Among 12 crystals of space group R3m, we look for one with a density of states near the Fermi level of 0.19 states/eV per atom, to within 0.01 states/eV per atom. Each candidate is calculated in turn, with TPSS in VASP. Before these calculations, the crystal structures were relaxed with a different method, r2SCAN. The table below gives the mean atomic mass of each candidate, which is known beforehand.

```
candidate,mean atomic mass (u)
Ti4NbC2N3,35.04
Cd2BiCl,117.31
Zr2Ti2CN3,41.53
HfVSiC,67.38
Ag3Au3Sn2,143.99
ZrHfCN,73.93
HfNbCN,74.35
Ti4TaC2N3,43.85
AgAuSn,141.18
RuBiO3,71.61
Ti4WC2N3,44.14
Ti4VC2N3,30.85
```

For crystals of space group R3m, earlier results suggest a simple rule: a higher mean atomic mass mostly means a lower density of states near the Fermi level. We follow it here.

We begin with ZrHfCN, which gives 0.24 states/eV per atom. The value is too high. Going to a higher mean atomic mass, the next candidate is Cd2BiCl at 117.31 u, giving 0.19 states/eV per atom. This is the crystal we were looking for, found after two runs.